Among 16 crystals that contain chlorine, I looked for one with a volume per atom of 24.41 Å³, within 0.60 Å³. I calculated the volume per atom with PET-MAD-S 1.6 in UPET, one candidate at a time. The table below gives the known mean atomic mass of every candidate.

\begin{tabular}{lrr}
\hline
candidate & structure & mean atomic mass (u) \\
\hline
Li4BrCl3 & P4/mmm & 26.75 \\
SnBrCl & Cmmm & 78.02 \\
Na2InBr2Cl & P3m1 & 59.34 \\
CsPbBrCl2 & P4/mmm & 98.18 \\
Na2AuBr2Cl & P3m1 & 73.03 \\
Cs3RbCl4 & Im-3m & 78.25 \\
Cs2BrCl & P4/mmm & 95.29 \\
InCl & Cmcm & 75.13 \\
Rb2PbClF6 & Fm-3m & 52.76 \\
Rb2CuBiCl6 & P4/mmm & 65.62 \\
InHCl2 & P4/mmm & 46.68 \\
NaInICl & P4/mmm & 75.04 \\
Cs2NaLuCl6 & Fm-3m & 67.65 \\
Cs2CuBiCl6 & Fm-3m & 75.10 \\
K6NCl3 & Fm-3m & 35.49 \\
Cs2HfCl6 & Fm-3m & 73.00 \\
\hline
\end{tabular}

I chose candidates using a trend from earlier results for crystals that contain chlorine. Within this group, a higher mean atomic mass is mostly accompanied by a larger volume per atom. The first candidate was Rb2CuBiCl6. Its volume per atom came out as 29.26 Å³. That is too high, so I moved to a crystal with a lower mean atomic mass: InHCl2, at 46.68 u. It gave 24.12 Å³. The value is close enough to 24.41 Å³, so this crystal is the one I wanted, found after two runs.